Sought: which of 10 crystals of space group R-3c has an elastic constant C11 of 249 GPa, within 10 GPa. The elastic constant C11 is calculated with r2SCAN in VASP 6.6.1, one candidate at a time. Values of volume per atom from earlier calculations are given for each candidate in the table below.

```
candidate	volume per atom (Å³)
SO3	7.7
TeO3	11.5
SeO3	9.5
InF3	14.6
Ga2O3	9.7
AlF3	10.7
WO3	13.1
GaF3	11.5
Al2O3	8.5
LaAlO3	10.9
```

Earlier results for crystals of space group R-3c show that those with a larger volume per atom mostly have a lower elastic constant C11. This was used to guide the choice. The search starts with TeO3, for which an elastic constant C11 of 233 GPa is obtained. Too low. Next comes LaAlO3, whose volume per atom is smaller (10.9 Å³). Result: 244 GPa. With this, a crystal matching the target of 249 GPa is identified. The search ends here.